Setting the strain normal to the plane of Si3Ge2Sn (Imm2) by biaxial strain in the (001) plane

Which biaxial strain in the (001) plane gives Si3Ge2Sn (Imm2) a strain normal to the plane of 0.34 %? A deviation of up to 0.08 % is accepted. The strain normal to the plane is calculated with PBE in CP2K. Calculations can be done for -1, -0.5, +0.5 and +1 % and for no other setting.

We start at +0.5 % and get −0.38 %. The value so far is too low. Since a crystal that is stretched in a plane usually gets thinner across it, the next setting is −1 %. It gives 0.75 %.

A straight line through the last two results points to −0.46 %. The nearest setting we can use is −0.5 %. It gives 0.38 %. That is within the tolerance, so no further run is needed. Total: three runs.